To determine the biaxial strain in the (001) plane that gives Nb2NiWMo4 (P4/mmm) a volume per atom of 15.939 Å³ (within 0.010 Å³), I performed calculations with PBE in the unnamed plane-wave code. The available data are limited to the settings 0, +0.5, +1 and +1.5 %.

The run at 0 %, with which I began, gives 15.853 Å³.

It is known that stretching a crystal usually gives it more volume. With the current value too low, this points me towards +0.5 %, where the result is 15.937 Å³. That is close enough to 15.939 Å³, and the search is complete.